Which of 10 crystals of space group Cmcm has a volume per atom of 29.50 Å³, within 0.30 Å³? To answer this, the volume per atom is computed with PBE, using VASP, for one candidate at a time.

The following table gives the known mean atomic mass of every candidate.

```
candidate  mean atomic mass (u)
SnPb2Se3                  128.3
HgTe                      164.1
PbS                       119.6
PbTe                      167.4
Mg2O3                      19.3
BiP                       120.0
PbSe                      143.1
In2PtSe5                  102.4
SiCl                       31.8
As                         74.9
```

The choice is guided by earlier results for crystals of space group Cmcm, in which a higher mean atomic mass was mostly accompanied by a larger volume per atom.

The first calculation is made for PbS and yields 27.47 Å³. This is too low, so the next candidate should have a higher mean atomic mass: SnPb2Se3, with 128.3 u. It gives 29.47 Å³. That result is within the tolerance, so this is the crystal that was sought.